## Searching films that contain aluminium for a target ionisation energy

We look for a crystal with an ionisation energy of 5.57 eV, give or take 0.06 eV, among 9 films that contain aluminium. Each candidate is calculated in turn with RPBE in VASP. We took the structures as relaxed with PBE and did not relax them again. Earlier calculations provide the band gap of every candidate, as summarized in the following table.

```
candidate        crystal structure    film  band gap (eV)
YAlO3(11-20)                  R-3c  10.6 Å            4.1
GaAlSb2(11-20)                 R3m   4.4 Å            1.2
Sc4AlInN6(010)                Cmmm   6.7 Å            1.0
AlGa2N3(11-20)                P3m1   9.5 Å            1.8
AlInCdO4(11-20)                R3m   8.4 Å            1.2
AlInO3(11-20)                  R3c  10.4 Å            1.8
AlGaInAs3(010)                Imm2   8.3 Å            1.1
AlInAsP(11-20)                P3m1  10.3 Å            1.3
AlIn2SbAs2(100)               Imm2   4.4 Å            1.4
```

Earlier results for films that contain aluminium show that those with a larger band gap mostly also have a higher ionisation energy. We used this to guide the choice of candidates. The search begins with AlGaInAs3(010). Its ionisation energy is 4.94 eV. The last result falls short, so we go to AlGa2N3(11-20), where the band gap is larger (1.8 eV). The calculation gives 5.53 eV. This crystal is the one the search was after. Finding it took two runs in total.